The aim is to find the strain along [0001] under uniaxial stress that brings the Drude plasma energy of MgB2 (P6/mmm) to 7.16 eV, within 0.01 eV. Each run is a PBEsol calculation in the unnamed code. For reference, the available settings are -1.6, -0.8, 0, +0.8 and +1.6 %, and no others.

Starting at 0 %, the calculation gives 7.12 eV. This is too low. One run does not show which way to go, so a second run is made at +1.6 %. It gives 7.06 eV.

The last two points define a straight line that meets the target at about -1.07 %. At -0.8 %, the closest available setting, the value is 7.16 eV. That is close enough to the target of 7.16 eV, and the search stops here.